Goal: find the pressure that gives MgZnCdO3 (Cm) a band gap of 0.92 eV, to within 0.01 eV. Method: PBEsol in VASP. Only 0, 4, 8 and 12 GPa can be used as settings.

First run: 8 GPa. Result: 0.88 eV. The value is too low. We do not yet know the direction, so we try 4 GPa. This gives 0.84 eV. A straight line through the last two runs reaches the target at about 12.0 GPa. The nearest available setting is 12 GPa. It gives 0.91 eV. The tolerance is met, and no further run is needed.